The task is to find, among 16 crystals of space group Pm that contain silicon, a crystal with a density of states near the Fermi level of 0.630 states/eV per atom, within 0.010 states/eV per atom. Candidates are calculated one at a time with WC in GPAW. Prior to these calculations, the structures were relaxed with r2SCAN.

The candidates and their known mean atomic mass are as follows.

```
candidate     mean atomic mass (u)
PtIrSiGe                    122.00
Ni4SiGe3                     60.09
HfNi2PtSi4                   75.41
Co3PtSi2Ge2                  71.66
PdPt3Si3Ge                  106.07
Pt4SiGe3                    128.29
Ti3PtSi4                     56.38
PdPtSiGe                    100.55
In2Ag2Au3Si3                112.05
Ni2PdPtSiGe3                 83.11
Pd4SiGe3                     83.96
Pt4SiPb3                    178.75
ZrHf2TiSi4                   76.05
NiPt3Si3Ge                  100.10
ZrTiTa2Si4                   76.67
CoPt3Si3Ge                  100.13
```

The choice of candidates follows a trend seen in earlier results for crystals of space group Pm that contain silicon, where a higher mean atomic mass mostly goes with a lower density of states near the Fermi level.

1. The first candidate is CoPt3Si3Ge, with a calculated density of states near the Fermi level of 0.290 states/eV per atom.
2. The result is too low. The next candidate, Ti3PtSi4, has a lower mean atomic mass (56.38 u) and gives 0.625 states/eV per atom.

This lies inside the tolerance, which identifies this crystal as the one sought.